For 8 phosphorus-doped crystals, the aim is to find one with a maximum gap near the Fermi level of 0.82 eV (tolerance 0.02 eV). The maximum gap near the Fermi level was obtained one candidate at a time, using r2SCAN+rVV10 in VASP. For each candidate, change in volume per atom is already known from earlier calculations and is listed here:

```
candidate  crystal structure                     defect  change in volume (%)
Si4SnC5                   Cm  P-doped, cell of 30 atoms                   3.5
Ge2Bi2Te5              P-3m1  P-doped, cell of 36 atoms                  −2.3
C                     I4/mmm  P-doped, cell of 32 atoms                   4.1
CeO2                fluorite  P-doped, cell of 24 atoms                   5.2
GeBiSbTe4                R3m  P-doped, cell of 28 atoms                  −3.0
WSeS                   P-6m2  P-doped, cell of 24 atoms                  −0.6
PbSb2Te4                R-3m  P-doped, cell of 28 atoms                  −2.9
W4TeSe7                 P3m1  P-doped, cell of 36 atoms                  −0.6
```

Among phosphorus-doped crystals, change in volume per atom and maximum gap near the Fermi level mostly rise together according to earlier results. This trend was used to pick the next candidate.

For P-doped Ge2Bi2Te5, taken as the first candidate, 0.77 eV is obtained. To bring the result up, P-doped WSeS was tried, having a larger change in volume per atom of −0.6 %. It gives 0.72 eV. The rule of thumb fails for P-doped WSeS, whose result is further from the target. This shows that change in volume per atom is not the whole story, and the search continues. As the result is below the target, P-doped Si4SnC5 was chosen next for its larger change in volume per atom (3.5 %). This gives 0.81 eV. With the target of 0.82 eV matched within tolerance, the search ends at this crystal after three runs.